Problem: at which strain along [1-100] under uniaxial stress does the uniaxial stress of Ti2CN (R-3m) reach -7.7 GPa, to within 1.0 GPa? This is answered by calculations with PET-OMat-S in UPET. Restrict the search to -2.4, -1.2, +1.2 and +2.4 %, since these are the only settings at which runs can be carried out.

Run 1 at +1.2 %: 4.9 GPa.

So far the result is too high, and more stretching needs more tensile stress. This points to -1.2 %, where we obtain -5.3 GPa.

Since the last step did not go far enough, -2.4 % is tried next, giving -10.7 GPa.

So no available setting reaches -7.7 GPa within the tolerance: -2.4 % and -1.2 % are neighbours whose results lie on either side of it. We settle on -1.2 %, the closer of the two, with -5.3 GPa. By linear interpolation the target corresponds to about -1.7 %.